## The share of Zn replaced by Cd required for a given band gap of ZnS (zinc blende)

Calculations with LDA in VASP are used to find the share of Zn replaced by Cd at which the band gap of ZnS (zinc blende) comes to 0.985 eV, allowing a deviation of 0.060 eV. Only the settings 0, 25, 50, 75 and 100 % are accessible to calculation.

The first run, at 50 %, gives 1.360 eV. This is too high. Since a single run does not show in which direction to proceed, a second run is made at 75 %. It gives 1.172 eV. On a linear estimate from the preceding two runs, the target should be met near 100 %. The next run is at 100 %, the nearest setting available, and gives 0.953 eV. This result agrees with the target of 0.985 eV within the tolerance, and the search ends after three runs.